At which strain along [1-100] under uniaxial stress does the transverse strain of Li5NCl2 (R-3m) reach -0.16 %, within 0.03 %? We answer this with r2SCAN calculations in the unnamed plane-wave code. Calculations are available only at -1.5, -0.75, +0.75 and +1.5 %.

A first calculation at -0.75 % yields 0.15 %.

The current value is too high, and a crystal that is stretched in one direction usually shrinks across it. The search therefore moves to +1.5 %, with -0.30 %.

The linear estimate is about +0.80 %. Its nearest available setting, +0.75 %, returns -0.15 %.

This is within tolerance, and the search ends.